## Setting the lattice parameter c of CoCu2Ag (P4/mmm) by adjusting the pressure

The question is at which pressure the lattice parameter c of CoCu2Ag (P4/mmm) reaches 7.3257 Å, within 0.0090 Å. I answered it with calculations using PBE in VASP. Keep in mind that calculations could only be done for 0, 2.5, 5 and 7.5 GPa.

Starting at 7.5 GPa, the result is 7.2717 Å. Here the physics helps: pressure usually shortens the lattice parameters. With the current value too low, the search moves to 5 GPa, giving 7.3291 Å. Close enough: the result is within tolerance, and two runs were needed in total. Exactly 7.3257 Å would fall at about 5.15 GPa, interpolated between the runs.